This entry records a search for the pressure at which LuAuSn (P6_3mc) has a lattice parameter a of 4.5407 Å, to within 0.0030 Å. All runs use PBEsol in VASP. It should be recorded that runs were possible at 0, 1.5, 3, 4.5 and 6 GPa and at no other settings.

The first run, at 6 GPa, gave 4.5256 Å.

It is known that pressure usually shortens the lattice parameters. As the present value is too low, the search moved to 4.5 GPa, which gave 4.5396 Å. This result falls within the accepted tolerance around the target of 4.5407 Å. No further setting was tested.